Screening of crystals of three elements for a target longitudinal speed of sound

The task is to find, among 11 crystals of three elements, one whose longitudinal speed of sound equals 5.74 km/s within 0.10 km/s. Each candidate is calculated in turn with UPET 0.3.1 at the PET-OMat-S level. For each candidate, the mean nearest-neighbour distance from earlier calculations is given in the table below.

| candidate | structure | mean nearest-neighbour distance (Å) |
|---|---|---|
| CoIr2Ru2 | R3m | 2.63 |
| HfTa2C3 | Immm | 2.25 |
| Co2NiCu | R-3m | 2.48 |
| AlCo2Ni | Pmmm | 2.47 |
| AlCu2Ir | R3m | 2.50 |
| Cu2SnSb | P-6m2 | 2.63 |
| MnFe2Co | Imm2 | 2.45 |
| Al4AsP3 | P3m1 | 2.40 |
| Si3GeSn4 | Cm | 2.53 |
| Ti2AlN3 | C2/m | 2.05 |
| SrAs2O6 | P-31m | 1.95 |

In earlier results for crystals of three elements, the mean nearest-neighbour distance and the longitudinal speed of sound mostly change in opposite directions: a larger mean nearest-neighbour distance is accompanied by a lower longitudinal speed of sound. The choice of candidates follows this trend. For AlCu2Ir, the first candidate, a longitudinal speed of sound of 4.51 km/s is calculated. As the value lies below the target, Al4AsP3 is selected, having a smaller mean nearest-neighbour distance of 2.40 Å. It gives 7.16 km/s. A straight line through the last two results puts the target at a mean nearest-neighbour distance of about 2.45 Å. Of the candidates left, MnFe2Co comes nearest, at 2.45 Å. It gives 6.29 km/s. By a straight line through the last two points, the target lies near a mean nearest-neighbour distance of 2.48 Å. Co2NiCu, with 2.48 Å, comes closest and gives 5.71 km/s. The crystal looked for is thus identified, its result matching the target of 5.74 km/s.